Worked exercise: using PBEsol in VASP, determine the biaxial strain in the (001) plane for which the mean nearest-neighbour distance of In3SbAsP (Pm) equals 2.618 Å to within 0.002 Å. We are restricted to the settings -2, -1, 0, +1 and +2 %, since runs are possible at these and at no others.

Starting at −1 %, the result is 2.606 Å.

As the current value is too low and stretching a crystal usually moves its atoms apart, the search moves to +1 %. This gives 2.627 Å.

A straight line through the last two runs reaches the target at about +0.1 %. The nearest available setting is 0 %, which gives 2.617 Å.

We are within the tolerance, so the search is complete.